## Crystals that contain tellurium screened for a target formation energy

Here the question is which of 14 crystals that contain tellurium reaches a formation energy of -0.4319 eV/atom within 0.0300 eV/atom, answered by calculating one candidate at a time with optB88-vdW in CP2K.

Below, the candidates are listed together with their mean atomic mass, which is known beforehand.

\begin{tabular}{lr}
\hline
candidate & mean atomic mass (u) \\
\hline
HgSnTeSe (R3m) & 131.47 \\
CdTe (wurtzite) & 120.00 \\
AlAuTe2 (P-3m1) & 119.79 \\
HfTeSe (P3m1) & 128.35 \\
TiNbTe2Se2 (Pm) & 92.32 \\
In4TeSeS2 (P3m1) & 91.25 \\
Nb2Pd3Te8 (Pbam) & 117.37 \\
WMo3Te7S (Pm) & 116.41 \\
WSnTe4 (Imma) & 135.49 \\
NaGaTe2 (R3m) & 86.98 \\
Hg5Te2SeS2 (I4mm) & 140.12 \\
MoTeSe (P3m1) & 100.84 \\
WTe2 (P6\_3/mmc) & 146.35 \\
TiSn3Te4S4 (C2/m) & 86.89 \\
\hline
\end{tabular}

The choice of candidates was guided by earlier results for crystals that contain tellurium, in which those with a higher mean atomic mass mostly show a higher formation energy. To begin, Hg5Te2SeS2 is taken, giving a formation energy of -0.0357 eV/atom. As the value is above the target, Nb2Pd3Te8 is chosen next for its lower mean atomic mass of 117.37 u, and it gives -0.4139 eV/atom. Because this result lies within the tolerance, this crystal is the one sought, identified after two runs.